At which strain along [11-20] under uniaxial stress does the maximum zone-centre phonon frequency without LO shift of Si4SnC5 (P3m1) reach 916.25 cm⁻¹ within 0.80 cm⁻¹? Determined by calculations with PBEsol in VASP 6.6.1. Runs are possible only at 0, +1.5, +3 and +4.5 %.

The first run, at +4.5 %, gives 900.54 cm⁻¹. With the value from the extreme setting too low, the search moves inward to +1.5 %, which gives 910.67 cm⁻¹. A straight line through the last two results points to about -0.2 %. The nearest setting, 0 %, gives 916.41 cm⁻¹. The search is complete after three runs, as this result lies within tolerance.